### Search over pressure for a chosen lattice parameter b of MoSnS4 (Cmmm)

Target: a lattice parameter b of 8.1111 Å for MoSnS4 (Cmmm), within 0.0060 Å. Calculations with r2SCAN in VASP 6.6.1 search over pressure. Only the settings 0, 1, 2 and 3 GPa are available for runs.

A first calculation at 0 GPa yields 8.1292 Å.

It is known that pressure usually shortens the lattice parameters. With the current value too high, the next setting is 1 GPa, giving 8.0983 Å. The search ends without a match. The target of 8.1111 Å falls between the results for 0 GPa and 1 GPa, both outside tolerance. 1 GPa comes closest with 8.0983 Å, and linear interpolation puts the target at about 0.6 GPa.